This protocol describes a search through 16 crystals that contain silicon for a Sommerfeld coefficient of 1.0 mJ/(K²·mol of atoms), within 0.1 mJ/(K²·mol of atoms). The candidates are calculated one by one with w2dynamics at the PBEsol+DMFT level. We took the crystal structures from an earlier relaxation with r2SCAN. The calculations assume a paramagnet at 600 K. The table below lists the quasiparticle mass enhancement of each candidate, known from earlier calculations.

```
candidate     structure  mass enhancement
NiIrSi2          Pmc2_1              1.06
TiSi2              Cmcm              1.10
Ti3Si2           P4/mbm              1.18
VSiC2               R3m              1.20
Ru4SiGe          P4/mmm              1.31
Mn2SiGe            P2_1              2.47
TiPtSiGe         Pmn2_1              1.12
WMoSiGe3           Amm2              1.04
TiIrSi            P-62m              1.13
Ti2Si             P-62m              1.19
NiPtSi4          P4/mmm              1.03
Co3IrSi3Ge           R3              1.28
NbWSi2C4           P3m1              1.02
W2Mo4Si3             C2              1.08
TiSiGe             F222              1.11
Ta2V2Si4As3P       I4mm              1.10
```

Previous results for crystals that contain silicon suggest a rule we can use here: a larger quasiparticle mass enhancement mostly comes with a larger Sommerfeld coefficient. We pick candidates accordingly.

Run 1: TiPtSiGe, which gives 1.2 mJ/(K²·mol of atoms). That is too high, so a crystal with a smaller quasiparticle mass enhancement is next: W2Mo4Si3, with a quasiparticle mass enhancement of 1.08. It gives 1.0 mJ/(K²·mol of atoms). This crystal is therefore the one we were looking for, and the search ends after two runs.